Which of 12 crystals that contain iron has a mean nearest-neighbour distance of 2.412 Å, within 0.020 Å? To find out, I calculated the mean nearest-neighbour distance of the candidates one at a time with PBEsol in GPAW. The table below lists the mean atomic mass of each candidate, which was known beforehand:

```
candidate             mean atomic mass (u)
FeRh2O4 (spinel)                     46.52
AlFe3AuB7 (Pm)                       38.93
KFeCl3 (Pnma)                        40.26
HfInFeCo (F-43m)                    102.02
VFeSb (half-Heusler)                 76.18
GaFe3Co4 (P4/mmm)                    59.12
ScFeGe (P-62m)                       57.81
K2FeAgF6 (Fm-3m)                     35.59
Ga2FeAu (P4/mmm)                     98.07
KNaFeF4 (I4mm)                       27.70
Fe3Co2Pd (P-3m1)                     65.30
Fe4Co3Ni (Cmmm)                      57.36
```

To choose the next candidate, I relied on earlier results for crystals that contain iron: those with a higher mean atomic mass mostly show a larger mean nearest-neighbour distance.

The search began with K2FeAgF6, which gave 2.204 Å. The result being too low, the next candidate was Fe4Co3Ni, which has a higher mean atomic mass (57.36 u). It gave 2.423 Å. That result identifies the crystal I was looking for, and no further candidates were examined.